### Target mean nearest-neighbour distance for MgSnN2 (R3m): scan of thickness of a film with (11-20) faces

Which thickness of a film with (11-20) faces gives MgSnN2 (R3m) a mean nearest-neighbour distance of 1.997 Å within 0.001 Å? Runs with LDA in the unnamed code answer this. Calculations can be run at 5.1, 6.7, 8.4 and 10.1 Å and at no other settings.

Starting at 10.1 Å, the result is 2.001 Å.

With the value from the extreme setting too high, the search moves inward to 6.7 Å, which gives 1.989 Å.

The runs at 6.7 Å and 10.1 Å bracket the target. Next, 8.4 Å between them, giving 1.997 Å.

The search is complete after three runs, as this result lies within tolerance.